Which of 14 crystals that contain lithium has a formation energy of -0.796 eV/atom, within 0.100 eV/atom? The formation energy is calculated for one candidate at a time, with PBEsol in SIESTA. For every candidate, the mean atomic mass is already available:

```
candidate    structure  mean atomic mass (u)
Li2NbBiO6          R-3                 41.18
Na3LiNb4O12         R3                 31.98
SrLi2Nb2O7        Cmcm                 33.28
Li2CdPb        Heusler                 83.37
KLiNb2O6            R3                 32.78
Li2VSe2           I222                 44.55
LiHSe           Pmc2_1                 28.97
LiGaTe2         P4/mmm                 82.97
Li3SbTe4         Pm-3m                 81.62
Li2Pd7Pt7           C2                132.77
LiMoO3            R-3c                 30.18
LiAlPbBi2         Pmmm                131.82
LiSn2BiO6           R3                 54.93
LiAgO             Cmme                 43.60
```

We choose by mean atomic mass. For crystals that contain lithium, a higher mean atomic mass has mostly gone with a higher formation energy. The first candidate is LiAgO. Its formation energy comes out as -0.942 eV/atom. The value is too low. A higher mean atomic mass should help, so we try Li2VSe2 (44.55 u). It gives -0.806 eV/atom. The result meets -0.796 eV/atom. This is the crystal we sought, found after two runs.